Here the task is to find, among 13 films that contain selenium, a crystal whose electron affinity is 4.294 eV, with a tolerance of 0.070 eV. Each candidate is calculated separately with HSE06+D3(BJ), running VASP 6.6.1. For the structures I relied on a prior relaxation with PBEsol, a separate method from the one behind these numbers. From earlier calculations I already know the band gap of each candidate:

```
candidate         crystal structure                     film  band gap (eV)
Mg4TeSe3(010)                    Cm                   10.8 Å            3.5
Zn5Se2S3(110)                     –  10 Å, Se at the surface            3.3
ZnSe(11-20)                wurtzite                   11.9 Å            3.1
Ag8SeO3(111)                      –  11 Å, Se at the surface            1.8
GaCuSe2(110)                  I-42d                    5.9 Å            1.5
BaSe(001)                 rock salt                   13.1 Å            2.7
Sn3Se2O4(001)                     –   8 Å, Se at the surface            1.4
Bi2SeO2(101)                 I4/mmm                    7.4 Å            2.5
ZnCd4Se2S3(100)                Imm2                    6.2 Å            2.7
Cd2HgSeS2(11-20)               P3m1                    8.4 Å            2.1
GaInSeS(100)                 Pmn2_1                    7.7 Å            1.9
MgZn3SeS3(010)                   Cm                    9.7 Å            3.7
LiAsSe2(010)                     Cc                   10.8 Å            1.4
```

I rely on a pattern seen earlier for films that contain selenium: those with a larger band gap mostly show a smaller electron affinity. For Sn3Se2O4(001), the first candidate, I find 5.101 eV. The result is too high. The next candidate should have a larger band gap, so I take Cd2HgSeS2(11-20), with 2.1 eV, and obtain 4.179 eV. Drawing a straight line through the two latest points, I expect the target at a band gap of about 2.0 eV. I take GaInSeS(100), at 1.9 eV, the nearest one left, and obtain 4.323 eV. With 4.323 eV, GaInSeS(100) meets the target. I needed three runs to get there.